Thickness of a film with (110) faces needed for a given minimum direct gap in CdS (zinc blende)

At what thickness of a film with (110) faces does the minimum direct gap of CdS (zinc blende) come to 1.57 eV, within a tolerance of 0.02 eV? Calculations with LDA in GPAW with local orbitals are used to find out. Before these calculations, each structure was relaxed with PBEsol. Calculations for this entry are available only at 6.2, 8.3, 10.3 and 12.4 Å.

The opening run is made at 6.2 Å and comes out at 1.68 eV. Too high at the extreme setting, so the next run moves inward. At 8.3 Å the result is 1.58 eV. This meets the target of 1.57 eV within the tolerance, and the search is complete.